Screening of crystals of three elements for a chosen minimum direct gap

Target: a minimum direct gap of 1.77 eV, within 0.09 eV. Candidates: 10 crystals of three elements. Each is calculated in turn with TASK in GPAW 26.7.0. Structures were not relaxed in this step. They had been relaxed beforehand with PBEsol.

Known mean atomic masses of the candidates:

```
candidate	structure	mean atomic mass (u)
Al2GaAs3	I-4m2	58.1
ZnBeTe2	P-4m2	82.4
YAlO3	R-3c	32.8
GeSnO3	cubic perovskite	47.9
SrCd2P2	P-3m1	74.9
MgZn2Te3	P3m1	89.6
ZnSnP2	I-42d	61.5
TiNiSn	half-Heusler	75.1
InAlSb2	P3m1	96.3
AlGa2N3	I-4m2	34.7
```

The choice of candidates relies on earlier results for crystals of three elements. There, the minimum direct gap mostly falls as the mean atomic mass rises. Those with a higher mean atomic mass mostly have a smaller minimum direct gap.

1. The first calculation is for AlGa2N3. The result is 3.70 eV.
2. The value lies above the target. So the next candidate should have a higher mean atomic mass. ZnSnP2 is chosen, at 61.5 u. Its result is 1.90 eV.
3. Since the value is too high, SrCd2P2 follows. Its mean atomic mass of 74.9 u is higher. The calculation gives 1.82 eV.

The tolerance is met. This crystal is the result of the search.